The aim is to find the biaxial strain in the (11-20) plane that brings the in-plane stress of Ga2AsP (R3m) to 2.3 GPa, within 0.2 GPa. This is done by a sequence of calculations with PBE in GPAW 26.7.0. The settings open to calculation are restricted to -1.5, -0.75, +0.75 and +1.5 %.

A first calculation is made at +0.75 %, giving 1.1 GPa.

Because the current result is too low and more stretching needs more tensile stress, the search proceeds to +1.5 %. The value found there is 2.2 GPa. This is within the tolerance, and the search ends.